Using GPAW and r2SCAN, we search for the strain along [001] under uniaxial stress at which TiGa (P4/mmm) reaches a minimum optical phonon frequency of 206.8 cm⁻¹ within 0.8 cm⁻¹. Calculations are available only at the following settings: -2.4, -1.2, 0, +1.2 and +2.4 %.

At 0 %, the first result is 202.1 cm⁻¹. This is too low. With one point we cannot tell which way to go, so a second run is made at -1.2 %. It gives 206.4 cm⁻¹. That value lies close enough to the target of 206.8 cm⁻¹, and the search stops after two runs.